We look for the strain along [0001] under uniaxial stress at which the maximum zone-centre phonon frequency without LO shift of SiGe (P-3m1) reaches 516.6 cm⁻¹, within 2.0 cm⁻¹, and answer this with Tersoff calculations in LAMMPS. We restrict the search to -4.5, -3, -1.5 and 0 %, since the setup allows runs at these settings only.

Our first run uses -4.5 % and returns 540.9 cm⁻¹. At the outermost setting the first run gives a value that is too high. The remaining candidates all lie on one side, and the next run, with -1.5 %, gives 516.9 cm⁻¹. The result matches 516.6 cm⁻¹ within the tolerance, and the search stops after two runs.